We require a crystal, from 8 crystals of three elements, whose cohesive energy is 2.30 eV/atom (tolerance 0.08 eV/atom). Each candidate is calculated in turn with the unnamed code with VASP 6.6.1 at the AFQMC level. Structural relaxation was carried out separately, with r2SCAN+D3(BJ), prior to these calculations. For guidance, the mean atomic mass of each candidate, already known, is tabulated below.

| candidate | mean atomic mass (u) |
|---|---|
| AsTeI (P3m1) | 110 |
| SnSeS (P2/m) | 77 |
| SiTeS (Ima2) | 63 |
| SeCO (R3m) | 36 |
| SiSeS (P2/m) | 46 |
| Si2TeS3 (Cm) | 47 |
| PTeI (P3m1) | 95 |
| TeCO (R3m) | 52 |

Among crystals of three elements, a higher mean atomic mass has generally gone with a lower cohesive energy in earlier results, and the search is steered accordingly.

1. First candidate: SeCO, giving a cohesive energy of 4.63 eV/atom.
2. Since the value is too high, the search moves to a higher mean atomic mass and takes AsTeI (110 u), which yields 2.35 eV/atom.

The result lies within tolerance of the target of 2.30 eV/atom, so the search closes with this crystal.